**Crystals that contain niobium: locating a crystal with a prescribed Debye temperature**

Among 11 crystals that contain niobium, the aim was to find one with a Debye temperature of 475.5 K within 8.0 K. The Debye temperature was calculated for one candidate at a time with MACE-MPA-0 in MACE 0.3.16.

Previously calculated values of the volume per atom for the candidates are summarised below.

| candidate | structure | volume per atom (Å³) |
|---|---|---|
| NbGaO4 | I-4m2 | 12.707 |
| Zr5NbN6 | P-3m1 | 12.020 |
| YNbSiGeO8 | I-4m2 | 11.950 |
| NbCr2WN2 | P4/nmm | 10.978 |
| TaNbSi2 | R-3m | 16.461 |
| NbRu | P4/mmm | 16.016 |
| HfTi2NbO8 | P2 | 12.891 |
| TiNb2CN2 | I4mm | 10.649 |
| ZrNbNi4Si4 | Cmmm | 13.280 |
| Ti2Nb2CN | Pm | 13.261 |
| Ba2SrNb3O9 | P-3m1 | 14.053 |

Earlier results for crystals that contain niobium showed that those with a larger volume per atom mostly had a lower Debye temperature. This guided the choice of candidates. Starting with TaNbSi2, we obtained 431.2 K. The value was below the target. A crystal with a smaller volume per atom, NbRu at 16.016 Å³, was calculated next and yielded 321.0 K. Contrary to the expected trend, NbRu gave a value further from the target, which showed that the volume per atom was not the sole factor. The search was continued. The next candidate, Ti2Nb2CN, was chosen for its smaller volume per atom of 13.261 Å³, because the previous value was too low. It gave 526.9 K. A linear estimate from the two most recent results put the target near a volume per atom of 13.949 Å³. The closest remaining candidate was Ba2SrNb3O9, with 14.053 Å³, which yielded 470.6 K. This crystal met the requirement, and the search ended after four runs.